We searched 10 crystals that contain nickel for one with a maximum zone-centre phonon frequency without LO shift of 167.6 cm⁻¹, to within 4.0 cm⁻¹. Candidates were calculated one after the other with MACE-MPA-0 in MACE.

We list below the mean atomic mass of all candidates, which is known beforehand.

```
candidate              mean atomic mass (u)
Fe6NiPt (P4/mmm)                      73.61
NiReGe (half-Heusler)                105.84
NiRu3 (Pmm2)                          90.48
Ni3AuSn2 (P-3m1)                     101.74
NiMo (CsCl type)                      77.32
Ni3Au3Sn2 (Amm2)                     125.55
Fe3NiCuPt (Pm)                        80.81
Nb2NiPtSi2 (P2_1/m)                   82.63
Co3NiCu2 (Cm)                         60.43
CoNiRu (C2/m)                         72.90
```

For crystals that contain nickel, earlier results indicate that the maximum zone-centre phonon frequency without LO shift is mostly lower where the mean atomic mass is higher. The choice of candidates follows this trend.

1. We started with Co3NiCu2, which gives 271.1 cm⁻¹.
2. This is above the target, so we turned to NiRu3, whose mean atomic mass of 90.48 u is higher. Its result is 202.6 cm⁻¹.
3. A linear estimate from the last two results places the target near a mean atomic mass of 105.83 u. The closest remaining candidate is NiReGe, at 105.84 u, which gives 193.8 cm⁻¹.
4. This is too high, so the next candidate should have a higher mean atomic mass. We chose Ni3Au3Sn2, with a mean atomic mass of 125.55 u, which gives 168.1 cm⁻¹.

That matches the target of 167.6 cm⁻¹, so this is the crystal sought, found after four runs.